Target: a volume per atom of 7.736 Å³ for AlH3 (R-3c), to within 0.010 Å³, by varying the biaxial strain in the (10-10) plane. Calculations were done with PET-OMAD-S in UPET. The settings open to us are limited to -2.25, -1.5, -0.75 and 0 %.

We started at −0.75 %, which gives 7.943 Å³. Because stretching a crystal usually gives it more volume, a result that is too high calls for a move towards −2.25 %. That run gives 7.739 Å³. That is within the tolerance of the target, so the search stops here.